The task is to find, among 14 crystals that contain sulfur, a crystal whose minimum direct gap is 2.205 eV within 0.100 eV. Each candidate is calculated in turn with PW91, using FLEUR MaX-R8.1. It should be borne in mind that the atomic positions and cell shapes come from a prior relaxation with PBE.

We start from the following table, which gives the known mean atomic mass of each candidate.

| candidate | structure | mean atomic mass (u) |
|---|---|---|
| Li2S | antifluorite | 15 |
| ZnS | NiAs type | 49 |
| MgCdSeS | Pmm2 | 62 |
| ScBiSO2 | I4mm | 64 |
| KBiS2 | R-3m | 78 |
| Mg2ZnS3 | P3m1 | 35 |
| PbS | rock salt | 120 |
| KYS2 | R-3m | 48 |
| KNbSO2 | P4mm | 39 |
| ZnS | R3m | 49 |
| Zn3HgS4 | P3m1 | 66 |
| CdS | rock salt | 72 |
| MgS | wurtzite | 28 |
| ZnCdSeS | P3m1 | 72 |

We are guided by earlier results for crystals that contain sulfur: within this group, a higher mean atomic mass mostly goes with a smaller minimum direct gap. Take Li2S first. Its calculated minimum direct gap is 4.180 eV. To bring the value down, we move to ScBiSO2, whose mean atomic mass of 64 u is higher. Its result is 2.217 eV. So this is the crystal we were seeking, and no further candidates need be examined.